**Finding the pressure that gives GaN (wurtzite) a wanted elastic constant C12**

The aim is to find the pressure at which GaN (wurtzite) has an elastic constant C12 of 134 GPa, to within 4 GPa. Runs are made with PBEsol in VASP 6.6.1. The calculations are limited to 0, 4, 8 and 12 GPa, and no other settings are possible.

Run 1 is at 0 GPa. It gives 127 GPa. First run: extreme setting, value too low. Only the settings on one side remain, so 8 GPa comes next. Result: 162 GPa.

With the target between the values at 0 GPa and 8 GPa, the next calculation is at 4 GPa. It gives 145 GPa. Settings 0 GPa and 4 GPa are neighbours, and their results bracket 134 GPa. Neither is close enough. The nearest result comes from 0 GPa (127 GPa). Linear interpolation puts the target near 1.6 GPa.